The question was which of 13 crystals of space group P4/mmm had a volume per atom of 10.29 Å³, within 0.70 Å³. We calculated the volume per atom one candidate at a time, with r2SCAN+rVV10 in VASP. The mean atomic mass did not need calculating. It was known for all candidates, as follows.

| candidate | mean atomic mass (u) |
|---|---|
| InAu2Pd | 154 |
| AuPd | 152 |
| Ge2TeSe | 88 |
| SrCdO2 | 58 |
| Ca2SnPBr3 | 67 |
| LaLuS2 | 94 |
| TaRu | 141 |
| VWSi4 | 58 |
| BaGaO2F | 52 |
| BiSb | 165 |
| NaLaSn2O6 | 50 |
| LaScAl2O6 | 33 |
| HfGeN2 | 70 |

We relied on a trend seen in crystals of space group P4/mmm. Where the mean atomic mass was higher, the volume per atom was mostly larger too. The next candidate was picked on that basis.

The first candidate was VWSi4. Its volume per atom came out as 12.93 Å³.

Above the target. A crystal with a lower mean atomic mass was needed. We took LaScAl2O6 (33 u), which gave 10.06 Å³.

This crystal met the target of 10.29 Å³. The search ended.